Adjusting the biaxial strain in the (001) plane to set the volume per atom of AgMo (Cmmm)

Calculations with PBEsol in GPAW were made to find at which biaxial strain in the (001) plane the volume per atom of AgMo (Cmmm) would come to 15.751 Å³, with a tolerance of 0.020 Å³. No settings other than -1.6, -0.8, 0, +0.8 and +1.6 % could be used for the runs.

A first run was made at 0 %. It gave 15.677 Å³.

The current result was too low. As stretching a crystal usually gives it more volume, the setting was moved to +0.8 %, where the value came out at 15.801 Å³. 0 % and +0.8 % were neighbouring settings, and the target of 15.751 Å³ lay between their results, yet neither came within the tolerance. The closer was +0.8 %, with 15.801 Å³. A straight line between the two results reached the target at about +0.48 %.